## Finding the biaxial strain in the (001) plane that gives ZnS (zinc blende) a chosen isotopically pure lattice thermal conductivity at 300 K

At what biaxial strain in the (001) plane does the isotopically pure lattice thermal conductivity at 300 K of ZnS (zinc blende) reach 44.27 W/(m K), to within 0.30 W/(m K)? We answer this with calculations using PET-OMat-S in UPET. We can carry out runs at -3, -1.5, 0, +1.5 and +3 % and at no other settings.

At 0 %, the starting point, the result is 37.79 W/(m K). We are below the target, and one run cannot show the way. A second run, at +3 %, gives 24.94 W/(m K). A linear estimate from the last two runs puts the target near −1.5 %. The nearest setting we can use is −1.5 %, and it gives 43.31 W/(m K). The last step went the right way but not far enough, so we go on to −3 %. This gives 44.17 W/(m K). That is close enough to the target of 44.27 W/(m K), so we stop.